**Finding a wanted band gap among crystals of space group Amm2**

The aim is to find, among 8 crystals of space group Amm2, a crystal whose band gap is 2.3 eV within 0.1 eV. We use LDA in the unnamed code and calculate one candidate at a time. The structures used here come from an earlier relaxation with r2SCAN. The mean atomic mass is already known for every candidate and is listed below.

| candidate | mean atomic mass (u) |
|---|---|
| Zn4TeSe2S | 72.4 |
| Ta2Cu5Rh | 97.8 |
| TaPb2BiO6 | 90.0 |
| TaSn2BiO6 | 72.3 |
| Cu5RhMo2 | 76.6 |
| TaCu5RhMo | 87.2 |
| Sr2TaBiO6 | 66.1 |
| Ba2TaBiO6 | 76.1 |

Earlier results for crystals of space group Amm2 show that those with a higher mean atomic mass mostly have a smaller band gap. This guides the choice of candidates.

1. The search begins with Sr2TaBiO6. Its calculated band gap is 3.2 eV.
2. We need a lower value, so we choose TaSn2BiO6 with its higher mean atomic mass of 72.3 u. It gives 2.3 eV.

This crystal is the one we were looking for.